Share of Ti replaced by V as a control on the longitudinal speed of sound of TiB2 (P6/mmm)

At which share of Ti replaced by V does the longitudinal speed of sound of TiB2 (P6/mmm) come to 11.6 km/s, within 0.1 km/s? We answer this with PBEsol calculations in Quantum ESPRESSO 7.5. Runs are available at 0, 33.3, 66.7 and 100 % and at no other setting.

We start at 100 % and obtain 11.1 km/s. Because the first run sits at an extreme setting and falls short of the target, every remaining candidate lies on one side of it. The next run uses 66.7 % and yields 11.3 km/s. Since the last step goes the right way but stops short, we move on to 33.3 % and get 11.4 km/s. The change points the right way but falls short. We go on to 0 % and obtain 11.7 km/s. This is within the tolerance, so the search ends. Between the runs, the value would reach exactly 11.6 km/s at about 11.1 %.